### MoN (P6_3mc): choice of biaxial strain in the (0001) plane for a target density

The target is a density of 9.157 g/cm³ for MoN (P6_3mc), with a tolerance of 0.010 g/cm³. The setting varied is biaxial strain in the (0001) plane. Each run is a PBE calculation in VASP 6.6.1. No setting other than -1.5, -1, -0.5 and 0 % is open for a run.

The search starts at 0 %. The result there is 9.002 g/cm³.

The value so far is too low. It is known that stretching a crystal usually lowers its density. The next setting is therefore -1 %. It gives 9.131 g/cm³.

The direction was right, the distance too short. A run at -1.5 % gives 9.195 g/cm³.

The target of 9.157 g/cm³ is bracketed by -1.5 % and -1 %. These are adjacent settings. Neither result lies within the tolerance. -1 % gives the closest value, 9.131 g/cm³. On a straight line between the two, the target is reached at about -1.20 %.